Locating a required volume per atom among crystals that contain barium

Among 13 crystals that contain barium, we seek a volume per atom of 19.9 Å³, within 0.6 Å³. Each trial is one SevenNet-0+D3(BJ) calculation in SevenNet. The candidates, with their known mean atomic mass:

| candidate | mean atomic mass (u) |
|---|---|
| BaCaTi2O6 (P4mm) | 37 |
| Ba2ZrTiO6 (P4/mmm) | 51 |
| Ba4CdO5 (I4/mmm) | 74 |
| BaSi2O5 (C2/m) | 34 |
| Ba3SrZr4O12 (Im-3m) | 53 |
| Ba4CaO5 (I4/mmm) | 67 |
| BaIF (P4/nmm) | 94 |
| Ba2Cl2O (Cmmm) | 72 |
| BaSrTi2O6 (I4mm) | 42 |
| BaSrZrHfO6 (P4/nmm) | 59 |
| Ba2ZrTiO6 (Fm-3m) | 51 |
| Ba4Hf2TiPbO12 (I4/mmm) | 68 |
| BaSr2MgSi2O8 (P-3m1) | 37 |

For crystals that contain barium, earlier results show that those with a higher mean atomic mass mostly have a larger volume per atom, so the choice follows mean atomic mass.

First, BaSr2MgSi2O8. Its volume per atom comes out as 13.2 Å³.

To bring the value up, we choose a higher mean atomic mass. BaSrZrHfO6 has 59 u and gives 14.6 Å³.

Too low, so the next pick has a higher mean atomic mass: Ba4CdO5, 74 u, giving 20.0 Å³.

This crystal meets the tolerance and ends the search.